Calculations with PBEsol in GPAW 26.7.0 are used to locate the pressure at which the minimum direct gap of AlP (zinc blende) equals 3.133 eV to within 0.020 eV. Runs are available only at 0, 1.5, 3 and 6 GPa.

Run 1 at 1.5 GPa: 3.265 eV.
The value exceeds the target. With a single point the direction is unknown, so the next run is at 3 GPa, giving 3.398 eV.
A linear estimate from the last two runs puts the target near 0.0 GPa. The closest setting available is 0 GPa, and it yields 3.125 eV.
The search is complete after three runs, since this value is within the tolerance.